Exercise: at which biaxial strain in the (11-20) plane does the density of InTlB2O6 (R-3) reach 6.614 g/cm³, within 0.010 g/cm³? We answer this with calculations using PBEsol in GPAW. A calculation is possible at -3, -2, -1 and 0 %, but at no other setting.

We start at −2 %. The result is 6.770 g/cm³. The value so far is too high. We know that stretching a crystal usually lowers its density. So the next setting is 0 %, on the side this points to. It gives 6.621 g/cm³. This meets the target of 6.614 g/cm³ within the tolerance. The search took two runs.